At which biaxial strain in the (100) plane does the mean nearest-neighbour distance of CrWSi2Ge2 (Amm2) come to 2.552 Å, within 0.002 Å? Calculations with PBE in the unnamed code answer this. Runs are available only at the following settings: -2, -1, 0, +1 and +2 %.

The first calculation is done at 0 % and comes out at 2.590 Å. The value so far is too high. Since stretching a crystal usually moves its atoms apart, the next setting to try is -2 %, and it gives 2.551 Å. That falls within the tolerance, which completes the search in two runs.